### Finding the share of Hf replaced by Nb that gives HfN (rock salt) the wanted volume per atom

For HfN (rock salt), I look for the share of Hf replaced by Nb that brings the volume per atom to 11.46 Å³, with a tolerance of 0.03 Å³. Each run is an RPBE calculation in VASP 6.6.1. I can only run the calculation at the following settings: 0, 25, 50 and 75 %.

The first run, at 75 %, gives 11.36 Å³. My first run used a setting at the end of the range, and its value came out too low. Only settings on one side remain, so I try 25 % next, which gives 11.69 Å³.

A straight line through the last two runs reaches the target at about 60 %. The nearest setting available is 50 %, which gives 11.53 Å³. I have to stop here without a setting that works. The target, 11.46 Å³, falls between the results for 50 % and 75 %, and these are adjacent settings. The nearer result belongs to 50 % (11.53 Å³). Linear interpolation gives about 60 % for the target.